This section seeks the biaxial strain in its plane that brings the minimum direct gap of Re3Te2Se2Br (single layer) to 1.795 eV, within 0.006 eV. The calculations are done with HSE06@PBE in GPAW. Structural relaxation had already been done with PBE, and the calculations use those structures. Only the settings 0, +0.5, +1 and +1.5 % were available for the runs.

A first run is made at 0 % and gives 1.710 eV.

Because the opening run already used the outermost setting and came out too low, the search could move in one direction only. The next run used +1 %, with the result 1.794 eV.

Since this result is close enough to the target of 1.795 eV, the search ends.